### Setting the biaxial strain in the (100) plane so that In6Sb3As2P (Cm) has the required in-plane stress

We seek the biaxial strain in the (100) plane at which In6Sb3As2P (Cm) has an in-plane stress of 0.5 GPa (tolerance 0.1 GPa). The in-plane stress is calculated with r2SCAN, using VASP. The available settings are -1, -0.5, +0.5 and +1 %. Runs cannot be performed anywhere else.

The first run, at -1 %, gives -1.0 GPa. So far the result is too low, and more stretching needs more tensile stress. This points to -0.5 %, where we obtain -0.5 GPa.

Linearly, the target would lie at about +0.50 %. The closest setting available is +0.5 %. It gives 0.5 GPa. That lies within the tolerance, and the search is complete after three runs.

Below is a summary of every run, listed in the order in which it was done.

| strain (%) | in-plane stress (GPa) |
|---|---|
| -1 | -1.0 |
| -0.5 | -0.5 |
| 0.5 | 0.5 |